For HfTiN2 (P4/nmm), the share of N replaced by C giving a lattice parameter c of 8.8394 Å within 0.0020 Å is searched for, using PBE as implemented in VASP. The settings considered here are restricted to 0, 6.25, 12.5 and 25 %.

The first run, at 12.5 %, yields 8.8346 Å. As the value lies below the target and one run alone does not indicate the trend, 25 % is tried next, giving 8.8430 Å. No setting was found that meets the target. The results for 12.5 % and 25 %, which are adjacent, enclose 8.8394 Å, yet both lie outside the tolerance. The nearest value, 8.8430 Å, is obtained with 25 %, and a straight line between the two results reaches the target at roughly 19.6 %.